A density of states near the Fermi level of 0.29 states/eV per atom, within 0.04 states/eV per atom, is to be found among 12 crystals of space group Pm-3m that contain nitrogen. Calculations with PBEsol in GPAW 26.7.0 are carried out for one candidate at a time. Values of the mean nearest-neighbour distance are available from earlier calculations for all candidates and are summarised in the following table.

```
candidate  mean nearest-neighbour distance (Å)
ScTi3N4                                 2.1337
V4N                                     2.1096
Sc3HfN4                                 2.2339
RhRu3N                                  2.1384
AlSn3N                                  2.5409
Ti3VN4                                  2.0912
Hf3CrN4                                 2.2230
Lu3InN                                  2.5010
ZrNb3N4                                 2.2065
TiNb3N4                                 2.1685
ScHf3N4                                 2.2460
Fe3ReN                                  2.0264
```

Earlier results for crystals of space group Pm-3m that contain nitrogen show that those with a larger mean nearest-neighbour distance mostly have a lower density of states near the Fermi level. This is used to guide the choice of candidates. The calculation is first performed for ZrNb3N4, yielding a density of states near the Fermi level of 0.44 states/eV per atom. To lower the result, a crystal with a larger mean nearest-neighbour distance is required, and Sc3HfN4, with 2.2339 Å, is selected. It gives 0.14 states/eV per atom. The value is too low. The next candidate is therefore Hf3CrN4, whose mean nearest-neighbour distance is smaller, at 2.2230 Å, and for which 0.33 states/eV per atom is obtained. The target is met by Hf3CrN4, for which 0.33 states/eV per atom is obtained. In all, three runs were required.